The objective was an electron affinity of 1.464 eV, within 0.200 eV, from one of 13 films with (001) faces. Candidates were calculated one after another in VASP with PBEsol. From earlier calculations, the band gap was available for every candidate:

```
candidate         crystal structure                    film  band gap (eV)
SnS2(001)                     Fd-3m                   5.2 Å           1.30
BaCl2(001)                        –  9 Å, Cl at the surface           5.29
TaInO4(001)                    P2/c                  10.3 Å           2.70
Ge(001)                    P4_32_12         8.8 Å, H-capped           1.35
LiAgF4(001)                  P2_1/c                   8.1 Å           1.10
YAsO4(001)                   I4_1/a                   8.4 Å           3.70
LiInO2(001)                I4_1/amd                   9.3 Å           1.11
SrCaSi(001)                    Pnma                  13.5 Å           0.30
Ta3In3Se4O8(001)                  –  8 Å, Se at the surface           0.34
Ba2SnO4(001)                 I4/mmm                  13.3 Å           2.48
Bi2O3(001)                  P-42_1c                  11.1 Å           1.75
KI(001)                   rock salt                  17.5 Å           3.94
SiGe(001)                      C2/c        13.9 Å, H-capped           0.89
```

The choice was guided by earlier results for films with (001) faces, among which a larger band gap mostly went with a smaller electron affinity. YAsO4(001) was calculated first. Its electron affinity came out at 3.713 eV. With the result too high, the search moved to a larger band gap: BaCl2(001) (5.29 eV), which gave 1.571 eV. This crystal satisfied the criterion, and the search was closed.